Finding the biaxial strain in the plane normal to [001] at which MgSe (rock salt) reaches the wanted energy above the undeformed crystal

I search for the biaxial strain in the plane normal to [001] that gives MgSe (rock salt) an energy above the undeformed crystal of 7.5 meV/atom, within 0.9 meV/atom. The runs use r2SCAN in the unnamed plane-wave code. Keep in mind that the setup allows -3, -2.5, -2, -1.5, -1 and -0.5 % and nothing else.

At -0.5 %, the first run comes out at 0.4 meV/atom.

The value so far is too low. Since the energy rises as the crystal is deformed further, I move to -1 %, which gives 1.8 meV/atom.

The value moves toward the target without reaching it, so I go on to -2 % and get 7.7 meV/atom.

This meets the target 7.5 meV/atom within the tolerance, so no further runs are needed.